This search sought the biaxial strain in the (100) plane giving BaCa2Ti3O9 (Cmmm) a mean nearest-neighbour distance of 2.1114 Å, within 0.0009 Å. All runs used PET-OMat-S with UPET 0.3.1. Runs were possible only at 0, +0.5, +1 and +1.5 %.

The search started at 0 %, which gave 2.1086 Å. The value so far was too low. Since stretching a crystal usually moves its atoms apart, the next run used +0.5 %, which gave 2.1129 Å. Between 0 % and +0.5 %, adjacent among the available settings, the result passed through 2.1114 Å. Neither run was within the tolerance, however. The best was +0.5 % (2.1129 Å). Linear interpolation placed the target at roughly +0.33 %.